At which thickness of a film with (11-20) faces does the work function of ZrNbC2 (R-3m) reach 3.71 eV, within 0.01 eV? To answer this, we ran PBE calculations in CP2K 2026.2. For the structures, we relied on a prior relaxation with PBEsol. The available runs cover 4.8, 6.4, 8 and 9.6 Å, and nothing in between or beyond.

A first calculation at 6.4 Å comes out at 3.60 eV. This is too low. A single run can't tell us which way to move, so the next run is at 8 Å, giving 3.55 eV. The direction was wrong. Going the other way, the next run at 4.8 Å gives 3.71 eV. It is within the tolerance, so the search is done after three runs.